Among 13 crystals of space group Cmmm that contain platinum, the one with a density of 12.49 g/cm³ is to be found, to within 0.30 g/cm³. The candidates are calculated one at a time in UPET with PET-OMat-S.

The table below gives the known mean atomic mass of all candidates.

| candidate | mean atomic mass (u) |
|---|---|
| Al3PtRu2 | 79.7 |
| Co2PtRh | 104.0 |
| Fe7NiPt8 | 125.6 |
| Mn3Co2PtGe6 | 76.1 |
| TiNi2PtSi8 | 48.8 |
| CuPt3 | 162.2 |
| Mn2Ni5Pt | 74.8 |
| LaPdPt4 | 170.9 |
| CoNi2Pt | 92.8 |
| Co2PdPt | 104.8 |
| Fe9Pt2Ge | 80.4 |
| MnNi9Pt2 | 81.1 |
| CoNi9Pt2 | 81.4 |

In earlier results for crystals of space group Cmmm that contain platinum, crystals with a higher mean atomic mass mostly showed a higher density. Candidates are therefore picked with this trend in mind.

First, MnNi9Pt2 is calculated, and a value of 11.37 g/cm³ is found. The result lies below the target. For this reason CoNi2Pt is taken next, as its mean atomic mass is higher (92.8 u). A value of 12.61 g/cm³ is obtained. So the answer is CoNi2Pt: its result of 12.61 g/cm³ meets the target.